The question is at which isotropic strain the pressure of PbTiO3 (P4mm) equals 20.36 GPa, to within 1.00 GPa. It is answered by PBE calculations carried out in the unnamed plane-wave code. Runs are available only at the following settings: -5.06, +2.31, +5.26 and +5.83 %.

The first run is made at +5.26 % and gives -7.64 GPa. The current result is too low. It is known that compressing the lattice raises the pressure. Accordingly, +2.31 % is chosen next. Result: -4.43 GPa. The target has not yet been reached in the direction of the last step, so the setting is moved further, to -5.06 %. Result: 20.01 GPa. The search is terminated: the tolerance is satisfied after three runs.